### Which of the films with (10-10) faces has the wanted ionisation energy

This search goes through 11 films with (10-10) faces to find one with an ionisation energy of 5.1 eV, within 0.1 eV. Candidates are calculated one by one with PBEsol, using the unnamed code.

Each candidate's band gap is known from earlier calculations. The values are:

| candidate | crystal structure | film | band gap (eV) |
|---|---|---|---|
| CsCaBr3(10-10) | P6_3/mmc | 20.0 Å | 4.19 |
| AlAs(10-10) | – | 14 Å, As at the surface | 1.41 |
| In6SbAs3P2(10-10) | P31m | 12.9 Å | 0.83 |
| Al2S3(10-10) | R-3c | 3.5 Å | 2.89 |
| Al5GaN6(10-10) | P31m | 9.4 Å | 2.82 |
| ZrGe2O6(10-10) | P-31m | 12.7 Å | 2.72 |
| Al2Ga2In2As3P3(10-10) | – | 7 Å, P at the surface | 1.16 |
| SiSn(10-10) | wurtzite | 7.3 Å, H-capped | 0.92 |
| AlAgO2(10-10) | P6_3/mmc | 5.0 Å | 1.21 |
| Al3In3SbAs3P2(10-10) | P31m | 18.6 Å | 0.98 |
| ZnSnF6(10-10) | R-3 | 6.0 Å | 2.51 |

To decide which candidate to try, we use what is known about films with (10-10) faces. Earlier results show that those with a larger band gap mostly have a higher ionisation energy.

We start with AlAs(10-10), which gives 5.4 eV. The result is above the target. The next choice is a crystal with a smaller band gap: AlAgO2(10-10), at 1.21 eV. It gives 5.1 eV. No further crystals need to be checked, because this result is within the tolerance. This crystal is the one that was looked for.